How the band gap of NaLiNb2O6 (R3) depends on biaxial strain in the (0001) plane

I ran HSE06@PBE in GPAW to find the biaxial strain in the (0001) plane at which NaLiNb2O6 (R3) reaches a band gap of 5.015 eV. The tolerance was 0.010 eV. The structures were not relaxed with the method used here. That step was done with PBEsol. I can only run it at 0, +1.2, +2.4 and +3.6 %.

At 0 %, the first result is 5.070 eV. My first run sat at the very end of the available settings. Its value came out too high. So the search can only move in one direction. I ran +2.4 % next. The result is 4.957 eV.

A linear estimate through the last two runs points to about +1.2 %. +1.2 % is the nearest setting available, and it gives 5.015 eV. That is close enough to the target of 5.015 eV, and I stopped there.